## Search over pressure for a chosen mean nearest-neighbour distance of GeSnS2O2 (Cmmm)

Which pressure gives GeSnS2O2 (Cmmm) a mean nearest-neighbour distance of 2.12 Å, within 0.01 Å? Each run is a PBE calculation in VASP. Runs are limited to 0, 4, 8, 12 and 16 GPa.

The first run, at 0 GPa, gives 2.15 Å. So far the result is too high. Because pressure usually brings the atoms closer together, the search moves to 8 GPa. The result there is 2.10 Å. Drawing a straight line through the last two results gives about 4.8 GPa. 4 GPa is the nearest setting and yields 2.12 Å. That lies close enough to the target of 2.12 Å, and the search stops here after three runs.

Each run from the text above is listed below in the sequence in which it was done.

| pressure (GPa) | mean nearest-neighbour distance (Å) |
|---|---|
| 0 | 2.15 |
| 8 | 2.10 |
| 4 | 2.12 |